The aim here is to identify, among 12 crystals that contain germanium, a crystal whose minimum direct gap equals 2.45 eV within 0.20 eV. Candidates are calculated one after another with PBE in GPAW. The structures used here are those obtained from a previous relaxation with PBEsol.

The following table lists the candidates together with their known mean atomic mass.

```
candidate	structure	mean atomic mass (u)
Hf2GeO6	C222	58.40
SiGe3	P-4m2	61.49
Si5GeN8	Pm	23.22
Ge5SnS6	Pm	56.19
Si2GeSnO8	Immm	31.29
LuTaGe2O6	P4/mmm	59.72
HfGe3O8	P-42m	43.70
Ru2SiGe	P2_1	75.71
SiGe	zinc blende	50.36
Mg3In2GeO8	Cm	35.94
HfGeO4	Cmmm	52.52
Cs2GeSnI6	P4/m	121.86
```

Earlier results for crystals that contain germanium show that those with a higher mean atomic mass mostly have a smaller minimum direct gap, and this guides the choice of candidates. For LuTaGe2O6, the first candidate, the calculation yields 0.16 eV. The result lies below the target. A candidate with a lower mean atomic mass is therefore selected, namely Si5GeN8, at 23.22 u, and its calculation yields 4.27 eV. Drawing a straight line through the two most recent results, the target corresponds to a mean atomic mass of approximately 39.38 u. The closest remaining candidate is Mg3In2GeO8, at 35.94 u, which gives 2.05 eV. A straight line through the preceding two results meets the target at a mean atomic mass of approximately 33.65 u. The candidate closest to this is Si2GeSnO8, with 31.29 u, and it yields 2.51 eV. With this value, the crystal meets the target of 2.45 eV and the search is complete after four runs.